**IrTe6Br3 (R-3c): matching a target band gap through the strain along [0001] under uniaxial stress**

In this example we wanted to know at which strain along [0001] under uniaxial stress the band gap of IrTe6Br3 (R-3c) reached 1.016 eV, within 0.006 eV. We answered this with LDA calculations in GPAW. As a first step, done beforehand, the crystal structures had been relaxed with r2SCAN+rVV10. We could only run calculations at -0.75, 0, +0.75 and +1.5 %, so we limited the search to these settings.

The first run, at +1.5 %, gave 0.900 eV. We had started at one end of the range, and the result there was already too low. Because no setting lay further out on that side, the search could only continue in the other direction. The next run used +0.75 % and returned 0.938 eV. Using a linear estimate from the last two runs, we expected the target at about −0.79 %. The run at −0.75 %, the nearest available setting, gave 1.017 eV. This met the target of 1.016 eV within the tolerance, so we stopped.